Calculations with PET-OMat-S in UPET 0.3.1 are made for one candidate after another, to find which of 9 crystals that contain titanium has a maximum zone-centre phonon frequency without LO shift of 387.8 cm⁻¹ within 5.0 cm⁻¹.

The following table lists the mean atomic mass of each candidate, which is already known.

```
candidate	mean atomic mass (u)
Zr3Hf2Ti3Si8 (Pmm2)	62.43
TiVP2 (Imm2)	40.19
TiTaCrN3 (P-3m1)	53.81
Ti3TaSi4Ge4 (C2)	60.62
TiTa3Co8 (P3m1)	88.52
TiCuRu2 (P4/mmm)	78.39
Ti3VSi4 (Pmmm)	38.36
TiNbAl2Cu4 (P4/mmm)	56.12
TiNiBi2Te6 (R3)	129.01
```

Within crystals that contain titanium, earlier data show that crystals with a higher mean atomic mass mostly have a lower maximum zone-centre phonon frequency without LO shift. This is used to direct the search.

The search begins with Zr3Hf2Ti3Si8. Its maximum zone-centre phonon frequency without LO shift is calculated as 372.7 cm⁻¹. The value lies below the target. The next candidate has a lower mean atomic mass: Ti3TaSi4Ge4, at 60.62 u, which gives 387.2 cm⁻¹. This crystal fulfils the requirement. No further candidates are examined.